## Finding the strain along [111] under uniaxial stress that gives PbSe (rock salt) the wanted maximum zone-centre phonon frequency without LO shift

The question here is at which strain along [111] under uniaxial stress the maximum zone-centre phonon frequency without LO shift of PbSe (rock salt) reaches 28.39 cm⁻¹, within 1.00 cm⁻¹. Calculations with HSE06 in the unnamed code are used to answer it. The available settings are limited to -3.6, -2.4, -1.2 and 0 %, and no runs are possible between or beyond them.

Starting at −1.2 %, the calculation gives 38.59 cm⁻¹. That is above the target, but one point does not tell which way to go. A run at −2.4 % gives 45.91 cm⁻¹.

From the last two runs, a linear estimate places the target near +0.5 %. The run at 0 %, the nearest available setting, gives 28.47 cm⁻¹. That is within the accepted range of the target, so the search finishes here.

For reference, all runs are collected in the following table in the order they were made.

```
strain (%),"max. phonon at Γ, no LO shift (cm⁻¹)"
-1.2,38.59
-2.4,45.91
0,28.47
```